The aim here is to find the strain along the line at right angles to a shortest lattice vector under uniaxial stress at which Ga4SeS3 (single layer) has a minimum direct gap of 2.01 eV to within 0.01 eV. We address this with LDA in GPAW 26.7.0 with local orbitals. All structures were taken from an earlier relaxation with r2SCAN. Runs are available at -1.6, -0.8, 0, +0.8 and +1.6 % and at no other settings.

The first run, at −1.6 %, gives 2.29 eV. Because the first run was already at a limit of the range and came out too high, the remaining choices all fall on one side. 0 % was next in line and produced 2.17 eV. From a straight line through the last pair of results, the target should be reached near +2.13 %. The nearest setting available to us is +1.6 %, and it yields 2.02 eV. The result falls within the tolerance, so this setting is the one we keep.